For LaB2C2 (P4/mbm), the density should reach 5.19 g/cm³, within 0.01 g/cm³. The biaxial strain in the (001) plane needed is found with PBE in VASP. The choice is limited to -1, 0, +1 and +2 %, since runs are possible only there.

At 0 %, the first run gives 5.27 g/cm³. The value so far is too high. Since stretching a crystal usually lowers its density, the next setting is +2 %, which gives 5.12 g/cm³. A straight line through the last two runs reaches the target at about +1.1 %. The nearest available setting, +1 %, gives 5.19 g/cm³. This meets the target: at +1 % the value is 5.19 g/cm³, found after three runs.